A series of PBEsol calculations with GPAW 26.7.0 was used to identify the biaxial strain in the (110) plane at which the strain normal to the plane of MoSiGe (I4mm) comes to -0.4 %, within 0.1 %. Calculations are available only at the following settings: -2.4, -1.2, +1.2 and +2.4 %.

An initial calculation at -2.4 % yields 0.9 %.

It is known that a crystal that is stretched in a plane usually gets thinner across it. As the value so far was too high, the search moved to +1.2 %, where the result was -0.4 %.

This lies within the tolerance of the target value, and the search therefore stops here.